For GaP (wurtzite), we search for the biaxial strain in the (0001) plane that gives a volume per atom of 20.6 Å³ within 0.1 Å³, calculating each setting with PET-OMat-S in UPET. Keep in mind that calculations are available only at -1.5, -0.75, 0, +0.75 and +1.5 %, so the answer has to be one of these settings.

At 0 %, the first calculation yields 20.9 Å³. So far the result is too high. Recall that stretching a crystal usually gives it more volume. Following that, we try -1.5 % next and obtain 20.4 Å³. Fitting a straight line to the last two results suggests -0.90 %. Rounding to the nearest available setting, we run -0.75 % and get 20.6 Å³. This meets the target of 20.6 Å³ within the tolerance, so no further runs are needed.